Locating a desired volume per atom among crystals of space group Cm

Among 12 crystals of space group Cm, we searched for one with a volume per atom of 31.17 Å³, within 0.60 Å³, calculating the volume per atom with PBE in VASP for one candidate at a time.

Each candidate is listed below together with its known mean atomic mass.

| candidate | mean atomic mass (u) |
|---|---|
| VGaSb4O10 | 47.98 |
| SnPbTeSe | 133.12 |
| Pt2Sn2SeS7 | 77.58 |
| AlGaInBSb4 | 88.67 |
| Hg3SeS2 | 124.14 |
| Ga4AsP3 | 55.84 |
| Zn6Te5S | 88.53 |
| NbW2Si5Ge | 74.85 |
| Ba3Ti2SnO9 | 51.36 |
| TaNb3N4O4 | 48.31 |
| Ta5VN3 | 110.86 |
| Ta3NbN4O4 | 62.98 |

Previous results on crystals of space group Cm showed the mean atomic mass and the volume per atom mostly rising together, those with a higher mean atomic mass having a larger volume per atom. This guided the search.

1. For Zn6Te5S, calculated first, the volume per atom came out as 27.86 Å³.
2. Since the value fell short of the target, the next candidate was chosen with a higher mean atomic mass. The calculation for Ta5VN3 (110.86 u) yielded 13.05 Å³.
3. Contrary to the guiding tendency, the result for Ta5VN3 moved away from the target. Factors other than the mean atomic mass evidently played a role, and the search continued. Since the value fell short of the target, the next candidate was chosen with a higher mean atomic mass. The calculation for SnPbTeSe (133.12 u) yielded 31.48 Å³.

This crystal was therefore identified as the one sought, and the search ended after three runs.